Minimum direct gap of Pb3AsPO8 (R3m) as a function of pressure

At which pressure does the minimum direct gap of Pb3AsPO8 (R3m) reach 3.78 eV, within 0.01 eV? Calculations with r2SCAN in VASP are used to find out. The geometries come from an earlier relaxation with LDA. The available settings are limited to 0, 2, 4 and 8 GPa.

We start at 2 GPa, which gives 3.84 eV. The value is too high so far. One run is not enough to tell which direction helps, so we try 8 GPa next, which gives 3.94 eV. Drawing a straight line through the last two results puts the target near -1.6 GPa. We run the nearest available setting, 0 GPa, and get 3.79 eV. Close enough to 3.78 eV, so no further runs are needed.